For Hf3Ge3N8 (P-6) I look for the biaxial strain in the (0001) plane at which the band gap comes to 1.381 eV, within 0.006 eV, using PBE calculations in VASP 6.6.1. My calculations are limited to the following settings: -3, -2, -1 and 0 %.

Starting at -2 %, I find 1.454 eV. The result lies above the target, and a second run is needed to find the direction. At -3 % it comes out at 1.377 eV.

The result lies within the tolerance of the target, so I am done after two runs. An interpolation between the runs puts the exact value of 1.381 eV at about -2.95 %.